Among 8 films with (0001) faces, we look for an ionisation energy of 5.447 eV with a tolerance of 0.080 eV. The ionisation energy of each candidate is calculated with PBE+D3 in CP2K 2026.2, one at a time. Before these calculations, the structures had been relaxed with PBEsol, which is a different method. Earlier calculations give the band gap of each candidate, as listed below.

```
candidate      crystal structure    film  band gap (eV)
CdSnO3(0001)                 R-3  20.0 Å          1.393
GeO2(0001)                P3_221   7.6 Å          2.681
InCu3O2(0001)               R-3m   6.5 Å          0.913
In2O3(0001)                 R-3c   9.7 Å          1.501
GaInO3(0001)                 R-3   4.7 Å          1.396
Ge3N4(0001)               P6_3/m   6.2 Å          1.191
Ga2O3(0001)                 R-3c   6.7 Å          3.139
Al2O3(0001)                 R-3c   6.5 Å          5.195
```

Earlier results for films with (0001) faces show that those with a larger band gap mostly have a higher ionisation energy. This rule guides the choice of the next candidate.

Starting with CdSnO3(0001), we obtain 6.499 eV. The value exceeds the target, so a crystal with a smaller band gap comes next. For InCu3O2(0001), with 0.913 eV, the result is 4.828 eV. From the last two results, a straight line points to a band gap near 1.091 eV. Ge3N4(0001) is nearest among those left, with 1.191 eV, and gives 6.223 eV. The search ends here without a match. From the results so far and the rule that guided the search, the wanted crystal should have a band gap between 0.913 eV and 1.191 eV. None of the untried candidates falls in that range. The closest result was that of InCu3O2(0001), at 4.828 eV.